The question is which of 14 crystals of four elements has a bulk modulus of 155.4 GPa, within 7.0 GPa. The bulk modulus is calculated for one candidate at a time with GFN1-xTB in tblite.

Each candidate has a volume per atom from earlier calculations. These values are collected in the table.

```
candidate   structure  volume per atom (Å³)
Al2Ga2SbP3         Pm                 22.92
AlB4AsN4           Cm                 12.45
Al3InAs2P2         Pm                 22.53
Si10GeSnC8         P1                 13.40
HfTi5C3N3          Cm                  9.81
Ga4SbAs2P       I-42m                 24.72
Si4GeSnN8         R3m                  9.49
Al4SbAs2P       P-42m                 22.38
Ti2MoSnS8        C2/m                 18.84
Ga5InAs3P3         Cm                 23.42
AlGa5SbAs5       P3m1                 24.50
AlB5As2P4        P3m1                 13.89
HfV5CN5          P3m1                  8.77
Al2Ga2AsP3       Pmm2                 22.03
```

Earlier results for crystals of four elements show a trend. Those with a larger volume per atom mostly have a lower bulk modulus. This guides the choice of candidate.

Candidate one is HfV5CN5. The calculated value is 183.4 GPa. The target is lower. Hence HfTi5C3N3 is tried, whose volume per atom is larger at 9.81 Å³. Its value is 229.0 GPa. The step to HfTi5C3N3 went the wrong way. The rule of thumb does not always hold. The volume per atom is one factor among others. Since the value exceeds the target, a candidate with a larger volume per atom is chosen, namely Ti2MoSnS8 (18.84 Å³). The calculation yields 32.5 GPa. If the last two results are joined by a straight line, the target corresponds to a volume per atom of roughly 13.19 Å³. Among those not yet calculated, Si10GeSnC8 (13.40 Å³) is nearest, and the result is 157.6 GPa. With this result the search is complete after four runs. This crystal is the answer.